### Looking for the pressure that gives CaHfAl2O6 (R32) the wanted lattice parameter a

Goal for CaHfAl2O6 (R32): find the pressure at which its lattice parameter a reaches 5.1780 Å, within 0.0030 Å. We calculate this with r2SCAN in VASP. The available settings are limited to 0, 2.5, 5, 7.5 and 10 GPa, and the answer must be sought among these.

Run 1 at 0 GPa gives 5.1958 Å. The value so far is too high. Since pressure usually shortens the lattice parameters, the next run uses 2.5 GPa, which gives 5.1782 Å. Close enough to 5.1780 Å, so we're done.